The strain along [001] under uniaxial stress that gives ZrO2 (P4_2/nmc) a chosen minimum direct gap

For ZrO2 (P4_2/nmc), the aim is to locate the strain along [001] under uniaxial stress at which the minimum direct gap equals 4.20 eV within 0.01 eV. The runs below were done with PBE+SOC in GPAW. All structures were first relaxed with PBEsol, and the properties were then calculated on those geometries. For this question the available runs cover -2.4, -1.2, 0, +1.2 and +2.4 % only.

Starting at 0 %, the calculation gives 4.15 eV. The result is below what is sought. To learn which way the setting should change, a second calculation is done at −1.2 %, which gives 4.02 eV. This went the wrong way. At +1.2 %, on the other side, the result is 4.17 eV. Still short of the target after a step in the right direction, the next run goes on to +2.4 % and gives 4.20 eV. The value is close enough to the target of 4.20 eV, which ends the search after four runs.